Among 13 crystals of three elements, one with a minimum direct gap of 2.132 eV, within 0.100 eV, is sought. Calculations use r2SCAN in GPAW, one candidate per run.

Known formation energies of the candidates, from earlier calculations, are as follows.

```
candidate                  formation energy (eV/atom)
PbZrO3 (Amm2)                                 -2.7191
Ga4As3P (Cm)                                  -0.4656
K5LiS3 (P-62m)                                -1.1758
SiSn3O8 (R-3)                                 -1.9279
MgAl2Se4 (spinel)                             -1.1171
HfCoBi (half-Heusler)                         -0.3509
MgGeAs2 (I-42d)                               -0.3672
TlPbI3 (cubic perovskite)                     -0.7549
MgZrO3 (P4mm)                                 -3.0433
CaCuAs (P6_3/mmc)                             -0.9449
ZrTi3O8 (C222)                                -3.3906
MgInBr3 (Pnma)                                -1.4475
BaLiBi (P-6m2)                                -0.9719
```

Earlier results for crystals of three elements show that a higher formation energy mostly goes with a smaller minimum direct gap. This guides the choice among crystals of three elements. The search starts with MgGeAs2, which gives 1.218 eV. To raise the value, a crystal with a lower formation energy is taken: K5LiS3, at -1.1758 eV/atom. Its result is 2.120 eV. This crystal is the one sought. The search is complete.